The task: among 12 crystals that contain arsenic, find one whose band gap is 0.912 eV, within 0.060 eV. We run PBE in PySCF 2.15.1 for one crystal at a time. We did not relax the structures with the same method. That step was done with PBEsol.

Here is the mean atomic mass of each candidate. These values are already known.

| candidate | mean atomic mass (u) |
|---|---|
| AlInAsP (Pmm2) | 61.9 |
| Al3As2P (Cm) | 43.6 |
| Al3InAs4 (Cm) | 61.9 |
| Al4AsP3 (Amm2) | 34.5 |
| In4AsP3 (Amm2) | 78.4 |
| AlIn2SbAs2 (P3m1) | 88.0 |
| Ga3SbAsP (P3m1) | 72.8 |
| Al5Sb3As2 (I-4m2) | 65.0 |
| Al2AsP (P3m1) | 40.0 |
| Al2SbAs (R3m) | 62.7 |
| Al2SbAs (P-4m2) | 62.7 |
| AlIn3AsP3 (Cm) | 67.4 |

We can lean on earlier results for crystals that contain arsenic. In those, crystals with a higher mean atomic mass mostly had a smaller band gap. The choice follows this trend.

Our first calculation is for Al4AsP3. It gives 1.399 eV. That is too high. So next we pick a crystal with a higher mean atomic mass: Al3As2P, at 43.6 u. It gives 1.532 eV. The rule of thumb fails for Al3As2P. Its result is further from the target. Other things matter besides the mean atomic mass. We go on. We are above the target. So we look for a higher mean atomic mass. AlInAsP, at 61.9 u, gives 1.093 eV. The linear estimate from the last two results is a mean atomic mass of about 69.4 u. AlIn3AsP3, at 67.4 u, is the nearest one left. Its result is 0.946 eV. So the search ends here, after four runs. This is the crystal we wanted.